For SnPbSe2 (R-3m), I determine with PBEsol calculations in SIESTA 5.4.2 the strain along [11-20] under uniaxial stress at which the density comes to 7.156 g/cm³ within 0.006 g/cm³. Calculations were feasible at 0, +1.2, +2.4 and +3.6 % and at no other setting.

My first run, at 0 %, gives 7.232 g/cm³. At this point my result was too high. It is known that stretching a crystal usually lowers its density, so the next setting I chose was +2.4 %, and it yielded 7.171 g/cm³.

I continue in the same direction to +3.6 %, as the previous step was too short. It gives 7.143 g/cm³. I could not find a setting that reaches 7.156 g/cm³ within the tolerance. The neighbouring settings +2.4 % and +3.6 % bracket the target, yet both miss it. I report +3.6 % as the closest, at 7.143 g/cm³, and a straight line between the two results crosses the target at roughly +3.0 %.